The task is to find the biaxial strain in the (0001) plane at which ZnS (wurtzite) has a volume per atom of 19.598 Å³, to within 0.030 Å³, using calculations with Stillinger-Weber in LAMMPS. Only -1, 0, +1 and +2 % are available as settings for the runs, and any answer must be chosen from among them.

The first calculation, at 0 %, yields 19.748 Å³.

Our current result is too high, and we know that stretching a crystal usually gives it more volume. This tells us which side of the range to search, and the next run, with -1 %, gives 19.588 Å³. The result is within the accepted tolerance, so we can stop.